So for ScGaInN3 (P3m1), we're looking for the biaxial strain in the (10-10) plane where the volume per atom comes out at 10.946 Å³, within 0.020 Å³. The runs are PBEsol, done in VASP. We can't pick any setting we like. We can run at -2.4, -1.6, -0.8 and 0 %, and only there.

Start with 0 %. It comes out at 11.065 Å³.

Right now we are too high. Here is the physics: stretching a crystal usually gives it more volume. That points to -1.6 %. The result is 10.842 Å³.

The straight line through the last two results reaches the target near -0.85 %. So next is -0.8 %, the closest we have. That gives 10.949 Å³.

That is inside the tolerance. We end the search after three runs.